At which share of Cd replaced by Hg does the lattice parameter a of CdS (wurtzite) come to 4.2032 Å, within 0.0020 Å? Runs with rev-vdW-DF2 in CP2K were made to find out. Only the settings 0, 33.3, 50, 83.3 and 100 % were available for the runs.

The first run, at 0 %, gave 4.1907 Å.

With the first run already at the end of the available settings and its result too low, only one side was left to search. The run at 33.3 % followed and gave 4.2030 Å.

With this the target was reached within the tolerance. The search took two runs in total.